The band gap of ZrSnPb2O6 (I4/m) should come to 2.179 eV, within 0.005 eV. Calculations in GPAW with PBEsol show at which pressure this happens. Runs are possible only at 0, 4, 8 and 16 GPa.

The first run, at 0 GPa, gives 2.196 eV. The first run uses the setting at one end of the range and gives a value that is too high. Only settings on one side remain, so 4 GPa comes next. It gives 2.178 eV. This meets the target of 2.179 eV within the tolerance, and the search stops. The runs, interpolated, place exactly 2.179 eV at roughly 3.78 GPa.